Finding the share of Se replaced by S that gives HfPt2TeSe5 (Cm) a target formation energy

The task is to find the share of Se replaced by S at which HfPt2TeSe5 (Cm) has a formation energy of -0.76 eV/atom, to within 0.01 eV/atom. The calculations use optB88-vdW in CP2K 2026.2. Our choice is restricted to 0, 40, 60, 80 and 100 %, because these are the only settings at which a run can be done.

Our first calculation is at 100 %. It gives -0.84 eV/atom. The first run used a setting at one end of the range, and its value came out too low. That leaves only settings on one side, so the next run uses 80 %, which gives -0.82 eV/atom.

We keep going the same way, to 60 %, and obtain -0.77 eV/atom. With this, we are within the tolerance of the target, and no further runs are needed.